### Locating a target formation energy among crystals of space group I-4

Among 12 crystals of space group I-4, the search is for one with a formation energy of -0.488 eV/atom within 0.100 eV/atom, using MACE-MPA-0 calculations in MACE, one candidate at a time. Each candidate's volume per atom, known from earlier calculations, appears in the following table.

| candidate | volume per atom (Å³) |
|---|---|
| ZnCdSn2Sb4 | 34.061 |
| Cu2ZnSnSe4 | 23.949 |
| ZrHfTi2O8 | 11.045 |
| Ti2SiGeO8 | 9.415 |
| GeSnS4 | 27.285 |
| ZnAlGaS4 | 21.626 |
| BaSrHfSnO6 | 14.260 |
| Cu4SiGeO8 | 11.967 |
| ZnGa2Se4 | 25.354 |
| NaGa2AgTe4 | 33.575 |
| Ag2ReTcO8 | 15.282 |
| SrCaAu4O8 | 14.105 |

Guiding the choice is a trend seen in earlier results for crystals of space group I-4, where a larger volume per atom mostly goes with a higher formation energy.

1. For Cu4SiGeO8, the first candidate, the formation energy comes out as -1.274 eV/atom.
2. This is too low, so a crystal with a larger volume per atom is next: ZnAlGaS4, with 21.626 Å³. It gives -0.885 eV/atom.
3. The last two results, joined by a straight line, point to a volume per atom near 31.484 Å³. Next is NaGa2AgTe4, whose volume per atom of 33.575 Å³ is closest, and it gives -0.450 eV/atom.

With this result, the crystal sought has been found.